**Step by step: choosing the biaxial strain in the (001) plane for a wanted density in In2BP3 (I-4m2)**

In this example we wanted to know at which biaxial strain in the (001) plane the density of In2BP3 (I-4m2) reached 4.715 g/cm³, within 0.010 g/cm³. We answered this with AM05 calculations in Quantum ESPRESSO. We could only run calculations at -3.6, -2.4, -1.2 and 0 %, so we limited the search to these settings.

We began with a run at 0 %, which gave 4.572 g/cm³.

At this point the value was too low. We knew that stretching a crystal usually lowers its density, so we chose -2.4 % as the next setting, on the side that this pointed to. It gave 4.709 g/cm³.

The value lay within the tolerance, and the search was complete after two runs.